Target: a minimum direct gap of 0.900 eV, within 0.050 eV, among 10 crystals that contain tellurium. Candidates are computed in turn with HSE06+D3(BJ) in VASP. Structures come from an earlier relaxation with r2SCAN+D3(BJ). Already known for all candidates is the mean atomic mass:

```
candidate             mean atomic mass (u)
Te6H2C7 (P-1)                         56.8
Ga2TeSe (P-3m1)                       86.5
Te2C (Pbcn)                           89.1
In5BiTe9 (Cm)                        128.8
Mg2In2Te2Se3 (P-3m1)                  85.6
In2TeSe (P-3m1)                      109.1
WTeS (R3m)                           114.5
Sn4TeS7 (P3m1)                        68.9
InTe (P-6m2)                         121.2
Al2TeSe (R3m)                         65.1
```

Earlier results for crystals that contain tellurium show that a higher mean atomic mass mostly goes with a smaller minimum direct gap, which guides the choice.

The first candidate, WTeS, gives 1.986 eV.

The result is too high. Next comes In5BiTe9, whose mean atomic mass is higher (128.8 u). It gives 0.907 eV.

This crystal fits the target, so the search stops here.